# Pressure as a control on the minimum direct gap of Al2B3P2N3 (Cm)

Using PBE in the unnamed code, we searched for the pressure giving a minimum direct gap of 1.48 eV for Al2B3P2N3 (Cm), to within 0.01 eV. The available runs covered 0, 5, 10, 15 and 20 GPa and no other settings.

The search began at 10 GPa, with a result of 1.46 eV.

The value was below the target, and the direction was not yet known, so we tried 15 GPa next. This gave 1.42 eV.

The last step went the wrong way, so the next run was at 0 GPa, on the other side. It gave 1.57 eV.

The results at 0 GPa and 10 GPa bracketed the target. A run at 5 GPa, between the two, gave 1.51 eV.

The target of 1.48 eV fell between the results of two adjacent settings, 5 GPa and 10 GPa. Neither was within the tolerance, so the search found no setting. The closest result, 1.46 eV, came from 10 GPa. A linear estimate placed the target near 8.0 GPa.